**Screening crystals of three elements by effective electron mass**

The question is which of 12 crystals of three elements has an effective electron mass of 0.59 mₑ, within 0.02 mₑ. We calculate the effective electron mass one candidate at a time with rev-vdW-DF2 in CP2K. Earlier calculations give the following band gap for each candidate.

| candidate | structure | band gap (eV) |
|---|---|---|
| GeH3F | P2_1/c | 5.37 |
| CdPbS2 | P-4m2 | 1.02 |
| SrAs2C | R-3m | 0.70 |
| Al5InP6 | P3m1 | 1.38 |
| WMo3S12 | P4 | 0.85 |
| ScInN2 | P3m1 | 1.35 |
| SrBrF | P4/nmm | 5.00 |
| Sr3MgSe4 | Pm-3m | 0.44 |
| CaTiO3 | P4mm | 2.05 |
| GeSn3O8 | Cmmm | 0.35 |
| AlGaO3 | R3c | 3.52 |
| SrIF | P4/nmm | 4.24 |

Earlier results for crystals of three elements show that a larger band gap mostly goes with a larger effective electron mass. We use that to guide the choice. Our first run is on Sr3MgSe4, which gives 0.11 mₑ. Too low. Next is GeH3F, whose band gap is larger at 5.37 eV, and it gives 0.59 mₑ. This is the crystal we were looking for, so the search stops after two runs.